### Searching among crystals of space group R-3c for a target density

The target is a density of 7.70 g/cm³, within 0.20 g/cm³, among 15 crystals of space group R-3c. Calculations with r2SCAN in the unnamed plane-wave code were done for one candidate at a time.

The following table lists the known mean atomic mass of each candidate.

```
candidate	mean atomic mass (u)
Na2F3	20.59
Na2Cl3	30.47
LiWO3	47.76
Ca3N2	29.65
SrZrO3	45.37
Zr3O	72.42
Cu2AgSn3	98.52
LaInO3	60.35
Mg3N2	20.19
Rh2O3	50.76
K2Br3	63.58
AlBO3	17.16
ScBS3	30.39
Zr3S	76.43
YAlO3	32.78
```

For crystals of space group R-3c, earlier results suggest that a higher mean atomic mass usually goes with a higher density. This trend helped to decide which candidate to try next.

For the first candidate, Rh2O3, the density is 7.97 g/cm³. As this is too high, a crystal with a lower mean atomic mass was needed, and LiWO3, at 47.76 u, gives 7.62 g/cm³. Since this is within the tolerance, the search ended here with the crystal that was being looked for, having needed two runs.